## MgCdSeS (P3m1): setting the c-axis lattice thermal conductivity at 300 K by way of the pressure

Using PET-OMAD-S in UPET, we look for the pressure that brings the c-axis lattice thermal conductivity at 300 K of MgCdSeS (P3m1) to 1.8 W/(m K), within 0.3 W/(m K). We're limited here, because the only settings available for a run are 0, 1.5, 3 and 6 GPa.

Beginning at 0 GPa, the result is 7.3 W/(m K). The first run lay at the limit of the available settings, and its value is too high. Of the settings left, 3 GPa is taken next. The result is 4.3 W/(m K). The linear estimate from the last two runs is about 5.5 GPa. We take 6 GPa, as close as we can get, which gives 1.7 W/(m K). That is within the tolerance of the target, so the search stops here.